**Search over biaxial strain in the (010) plane for the density of Si2Ge2SnC (Imm2)**

Calculations with PET-OMAD-S in UPET determine the biaxial strain in the (010) plane at which the density of Si2Ge2SnC (Imm2) comes to 5.013 g/cm³, within 0.020 g/cm³. The available settings are limited to -2.4, -1.2, 0, +1.2 and +2.4 %.

Starting at 0 % gives a value of 4.854 g/cm³.

It is known that stretching a crystal usually lowers its density. The value so far being too low, -1.2 % was chosen next and gave 4.939 g/cm³.

A straight line through the last two runs reaches the target at about -2.2 %. The nearest available setting, -2.4 %, gives 5.021 g/cm³.

The target of 5.013 g/cm³ is met within the tolerance, and the search is complete.

The following table gives every run described above, in order of execution.

```
strain (%)  density (g/cm³)
0                     4.854
-1.2                  4.939
-2.4                  5.021
```